## Strain along [0001] under uniaxial stress required for a target density in Li4TaNb2BiO12 (R3)

At which strain along [0001] under uniaxial stress does the density of Li4TaNb2BiO12 (R3) come to 5.90 g/cm³, within 0.01 g/cm³? Calculations with SevenNet-l3i5 in SevenNet 0.13.0 answer this. Calculations can be run only at the following settings: -3, -1.5, 0, +1.5 and +3 %.

Starting at 0 %, the calculation gives 5.86 g/cm³. With the result too low, the choice of the next setting follows from the fact that stretching a crystal usually lowers its density. Running −3 % gives 5.93 g/cm³.

From the last two runs, a linear estimate places the target near −1.7 %. The run at −1.5 %, the nearest available setting, gives 5.90 g/cm³. The run at −1.5 %, with 5.90 g/cm³, meets the target of 5.90 g/cm³. This took three runs in total.